# Search among crystals of space group Fd-3m for a given volume per atom

Which of 15 crystals of space group Fd-3m has a volume per atom of 18.2 Å³, within 0.7 Å³? Candidates are calculated one at a time with r2SCAN in the unnamed code.

Known mean atomic mass for all candidates:

| candidate | mean atomic mass (u) |
|---|---|
| Al3Te4 | 84 |
| Si3Sb4 | 82 |
| CsSe2O6 | 43 |
| In3Te4 | 122 |
| LiAl | 17 |
| Ni3O4 | 34 |
| Lu2Zr2O7 | 59 |
| ScInN2 | 47 |
| V2C | 38 |
| TaAgO3 | 67 |
| Nb | 93 |
| Fe3O4 | 33 |
| Ta | 181 |
| TiO2 | 27 |
| Si2C | 23 |

Earlier results for crystals of space group Fd-3m indicate that those with a higher mean atomic mass mostly have a larger volume per atom, and the search uses this.

The search starts with Lu2Zr2O7, whose volume per atom comes out as 12.8 Å³. The result lies below the target, so the search moves to a higher mean atomic mass. Nb, at 93 u, gives 18.7 Å³. The crystal therefore meets the target 18.2 Å³, which completes the search.